The search varies the strain along [1-100] under uniaxial stress until the uniaxial stress of CaPbSb4O12 (P-31m) matches 1.764 GPa within 0.300 GPa, using PBEsol in GPAW 26.7.0. Runs are possible at -2, -1, +1 and +2 % only.

A first run at +2 % returns 3.304 GPa. The value so far is too high. Since more stretching needs more tensile stress, the search moves to +1 %, which gives 1.656 GPa. This meets the target of 1.764 GPa within the tolerance, so no further run follows.